**Biaxial strain in the (100) plane required for a target density of SiGe (Pmma)**

The biaxial strain in the (100) plane is sought at which SiGe (Pmma) has a density of 3.86 g/cm³ within 0.01 g/cm³. Each run is a Tersoff calculation in LAMMPS 22 Jul 2025. The accessible settings are limited to -2.4, -1.2, 0, +1.2 and +2.4 %.

At 0 %, the first result is 3.93 g/cm³.

The value so far is too high. Since stretching a crystal usually lowers its density, the next setting is +1.2 %, which gives 3.86 g/cm³. The result is within the tolerance, so the search stops here, after two runs.